# Matching a required minimum direct gap among crystals that contain oxygen

Which of 13 crystals that contain oxygen reaches a minimum direct gap of 1.336 eV, within 0.100 eV? Candidates are calculated one after another with HSE06@PBE in GPAW. The calculations used structures previously relaxed with PBE.

Known mean atomic mass for all candidates is listed below.

| candidate | structure | mean atomic mass (u) |
|---|---|---|
| Mg3ZnO4 | P4/mmm | 25 |
| W3MoO12 | P4 | 52 |
| Na2PtO6 | R-3 | 37 |
| Y2O3 | P-3m1 | 45 |
| Nb2Pb2O7 | Fd-3m | 65 |
| GeSnO4 | P-42_1m | 43 |
| Ag3BO3 | R-3c | 55 |
| WPb2O5 | Pnma | 85 |
| Ba3MgP2O | P4/mmm | 73 |
| GaHO2 | Pnnm | 26 |
| K2MgPbO4 | F-43m | 47 |
| Hg3Cl2O2 | P2_1/c | 101 |
| LaGa2BiO6 | R3 | 58 |

Among crystals that contain oxygen, a higher mean atomic mass has mostly gone with a smaller minimum direct gap in earlier results. The search uses this to choose candidates. First run: Mg3ZnO4, giving 4.962 eV. The result is above target. Next is Ba3MgP2O, with a higher mean atomic mass of 73 u, giving 1.273 eV. That meets the target within the tolerance. This crystal is the one sought, and the search ends here.